Using the unnamed code with AFQMC, I determine which of 11 crystals that contain tellurium has a cohesive energy of 3.233 eV/atom, to within 0.040 eV/atom, by calculating one candidate after another. I took the crystal structures from a previous relaxation with r2SCAN. Known beforehand is the mean atomic mass of each candidate, as listed here:

```
candidate	structure	mean atomic mass (u)
LiAlTe2	P3m1	72.28
LiInTe2	P3m1	94.24
ZnCdTeSe	Pmm2	96.09
MgTe	NiAs type	75.95
CaTe	NiAs type	83.84
HgZnTe2	P-4m2	130.29
ZnTe	zinc blende	96.49
TeSO6	R-3	31.96
ZnBeTe2	R3m	82.40
TeSeO6	R-3	37.82
TeO3	R-3c	43.90
```

In earlier results for crystals that contain tellurium, the ones with a higher mean atomic mass have mostly shown a lower cohesive energy. This guides which candidate I try next.

My first calculation is for ZnBeTe2. It gives 2.954 eV/atom. The value is below the target. I move to LiAlTe2, whose mean atomic mass is lower (72.28 u), and obtain 3.235 eV/atom. This crystal is the one I was looking for, so the search ends here.